**The formation energy of crystals of space group Cm: a search for a given value**

This search aimed to find, among 11 crystals of space group Cm, one whose formation energy came within 0.100 eV/atom of −1.672 eV/atom. Each candidate was calculated in turn with MACE-MPA-0 using MACE. Earlier calculations had provided the volume per atom for every candidate. These values are given in the following table.

| candidate | volume per atom (Å³) |
|---|---|
| Ti5Nb | 17.429 |
| Y2HfSiO7 | 14.916 |
| MgZn3CdO5 | 13.164 |
| Ga2Ni3Sn2 | 16.473 |
| ZnSn5O6 | 19.355 |
| Mg5MnTe4Se2 | 31.727 |
| Lu3YO6 | 12.986 |
| CoNi2PdSi8 | 13.993 |
| CdCuSeSO8 | 13.475 |
| HfSi3Ge2C2 | 14.933 |
| Lu2NbAlO7 | 14.392 |

Among crystals of space group Cm, earlier results had shown that a larger volume per atom was mostly accompanied by a higher formation energy. I used this to choose the next candidate. Starting with CdCuSeSO8, the formation energy was found to be −1.113 eV/atom. The value exceeded the target, and Lu3YO6, whose volume per atom of 12.986 Å³ was smaller, was calculated next. It gave −3.737 eV/atom. As the result lay below the target, MgZn3CdO5 was taken next for its larger volume per atom of 13.164 Å³, and it gave −1.710 eV/atom. This crystal met the target within the tolerance, which concluded the search after three runs.